Target density of states near the Fermi level in crystals with the rock-salt structure that contain phosphorus

The search looks among 9 crystals with the rock-salt structure that contain phosphorus for one with a density of states near the Fermi level of 0.328 states/eV per atom ± 0.020 states/eV per atom. Candidates are calculated one by one with LDA in Quantum ESPRESSO 7.5. Earlier calculations give the mean nearest-neighbour distance of each candidate, listed below.

```
candidate  mean nearest-neighbour distance (Å)
SnP                                     2.7397
BP                                      2.1382
ZrP                                     2.6009
GaP                                     2.5261
MoP                                     2.4374
NbP                                     2.4963
LaP                                     2.9693
TaP                                     2.4908
AlP                                     2.4996
```

For crystals with the rock-salt structure that contain phosphorus, earlier results indicate that the density of states near the Fermi level is mostly lower where the mean nearest-neighbour distance is larger. The choice of candidates follows this trend.

1. For NbP, the first candidate, the density of states near the Fermi level comes out at 0.702 states/eV per atom.
2. Above target, so the search moves to SnP, with a larger mean nearest-neighbour distance (2.7397 Å), and obtains 0.310 states/eV per atom.

This crystal meets the target of 0.328 states/eV per atom, and the search stops here.